# WS2 (R3m): which shear strain between [1-100] and [11-20] gave the mean nearest-neighbour distance we were after

What we set out to find was the shear strain between [1-100] and [11-20] that brought the mean nearest-neighbour distance of WS2 (R3m) to 2.3879 Å within 0.0010 Å, using HSE06+D3 calculations in VASP. Only the settings 0, +1.5, +3 and +4.5 % are admissible for the calculations.

To begin with we ran at 0 %, and the result was 2.3911 Å.

That first run, at the outermost setting, gave a value that was too high. Nothing lay past it, so we went the other way to +3 %, and the result was 2.3793 Å.

From the last two runs, a linear estimate gave about +0.8 %. We could not run exactly there, so we took +1.5 % and got 2.3852 Å.

No available setting gave a result within the tolerance of the target. The two neighbours 0 % and +1.5 % straddled 2.3879 Å, and +1.5 % was the closer of them, with 2.3852 Å. A straight line through both results crossed the target near +0.8 %.